# Locating the share of P replaced by As at which GaPO4 (P3_121) attains a given electronic permittivity

At what share of P replaced by As does the electronic permittivity of GaPO4 (P3_121) reach 2.860, within 0.020? We answer this with PBEsol calculations in VASP 6.6.1. Runs are limited to 0, 33.3, 66.7 and 100 %, and no intermediate settings are available.

The first run, at 100 %, gives 3.175.
At the extreme setting used first, the value was too high. Settings on one side are therefore the only ones left, and 66.7 % was tried next. It gave 3.018.
A straight line through the last two runs reaches the target at about 33 %. The nearest available setting is 33.3 %, which gives 2.871.
The result is within the tolerance of the target value, so no further runs are needed.

All runs mentioned in this section appear in the table that follows, arranged in the order of their execution.

```
share replaced (%)  electronic relative permittivity
100                                            3.175
66.7                                           3.018
33.3                                           2.871
```